**Finding the pressure that gives TiSi5N8 (I-4) a target mean nearest-neighbour distance**

At which pressure does the mean nearest-neighbour distance of TiSi5N8 (I-4) come to 1.7485 Å, within 0.0010 Å? Calculations with GFN1-xTB in tblite answer this. Results are available for 0, 3, 6 and 9 GPa, and nowhere in between.

Starting at 0 GPa gives a value of 1.7701 Å.

The value so far is too high. Since pressure usually brings the atoms closer together, the next run uses 3 GPa, which gives 1.7626 Å.

A linear estimate from the previous two runs gives about 8.6 GPa. Next comes 9 GPa, the nearest available setting, with 1.7491 Å.

That result is close enough to 1.7485 Å, and the search stops after three runs.